### Finding a target volume per atom among crystals that contain potassium

Target: a volume per atom of 20.55 Å³, within 0.90 Å³, among 11 crystals that contain potassium. Calculations are PBE in Quantum ESPRESSO, one candidate per run.

The table below gives the mean atomic mass of each candidate, which I already had.

| candidate | structure | mean atomic mass (u) |
|---|---|---|
| KNiO2 | I-42d | 32 |
| K3MoBr6 | Fm-3m | 69 |
| K2Se | antifluorite | 52 |
| K2ZrZnO4 | F-43m | 37 |
| K3AgSe2O8 | P-3m1 | 37 |
| K2GeO3 | C2/c | 33 |
| KZr2BiO6 | P4/mmm | 53 |
| KSn2I5 | I4/mcm | 114 |
| KTiS2 | R-3m | 38 |
| K2CoF4 | I4/mmm | 30 |
| K4Li2AsP | Amm2 | 35 |

From what I have seen before for crystals that contain potassium, the mean atomic mass and the volume per atom tend to rise together. I pick candidates on that basis. Candidate 1 is K2Se. Result: 38.32 Å³. That is too high, so next is a crystal with a lower mean atomic mass: KNiO2, at 32 u. It gives 15.32 Å³. Too low. I moved to KTiS2, whose mean atomic mass is higher (38 u), and got 21.07 Å³. That matches 20.55 Å³ within tolerance, so I have my crystal.